Using PBEsol+D3(BJ) in GPAW 26.7.0, we look for the pressure that brings the mean nearest-neighbour distance of AlBPN (P-6m2) to 1.8222 Å, within 0.0004 Å. We're limited here, because the only settings available for a run are 0, 1, 2 and 4 GPa.

First we try 0 GPa. That gives 1.8232 Å. The value so far is too high, and since pressure usually brings the atoms closer together, the next setting to try is 1 GPa, which gives 1.8210 Å. No available setting reaches the target. Between 0 GPa and 1 GPa, which are neighbours, the results straddle 1.8222 Å without either landing within the tolerance. The closer result belongs to 0 GPa, at 1.8232 Å, and if we draw a straight line between the two points, the target falls at about 0.5 GPa.